Suppose an elastic constant C11 of 189 GPa is required, within 20 GPa. Which of 13 crystals with the hcp structure provides it? We calculate candidates one at a time, using UPET with PET-OMat-S. Before starting, we collect the mean nearest-neighbour distance of each candidate from earlier calculations in a table.

```
candidate  mean nearest-neighbour distance (Å)
Zr                                        3.18
Ni                                        2.48
Pt                                        2.79
Ag                                        2.93
Ir                                        2.73
Ru                                        2.66
Hf                                        3.13
Os                                        2.70
Tl                                        3.48
Gd                                        3.56
Au                                        2.92
Ti                                        2.88
Y                                         3.54
```

Earlier results for crystals with the hcp structure show that those with a larger mean nearest-neighbour distance mostly have a lower elastic constant C11. This guides the choice of the next candidate.

To start, we take Ru, which gives 537 GPa.

To bring the result down, the search picks a crystal with a larger mean nearest-neighbour distance: Zr (3.18 Å). It gives 122 GPa.

The last two results, joined by a straight line, point to a mean nearest-neighbour distance of about 3.10 Å. Nearest among those left is Hf (3.13 Å), which yields 181 GPa.

With this crystal the search ends after three runs.